Goal: the pressure that brings the lattice parameter b of TaNbO4 (Cmmm) to 7.010 Å, within 0.004 Å. Each run is a calculation with SevenNet-0 in SevenNet 0.13.0. The setup allows runs at 0, 4, 8 and 12 GPa, with no settings in between or beyond these.

First run: at 0 GPa, the value is 7.068 Å. The value so far is too high. Since pressure usually shortens the lattice parameters, the next run moves to 8 GPa, which gives 7.011 Å. That is close enough to the target of 7.010 Å, and the search stops after two runs.